How the share of Pb replaced by Mg controls the transverse speed of sound of PbSe (rock salt)

The task is to find the share of Pb replaced by Mg at which PbSe (rock salt) has a transverse speed of sound of 2.239 km/s, to within 0.070 km/s, using calculations with PBEsol in VASP. Keep in mind that runs are available only at 0, 25, 50, 75 and 100 %, so the answer has to be one of these values.

As a starting point we take 25 %, and the result is 2.045 km/s.

This is too low, and from a single run we cannot tell which way to go, so we make a second run at 75 %. It gives 2.592 km/s.

A linear estimate from the last two runs puts the target at roughly 43 %. The nearest setting available is 50 %, which gives 2.246 km/s.

This meets the target of 2.239 km/s within the tolerance, and the search is complete.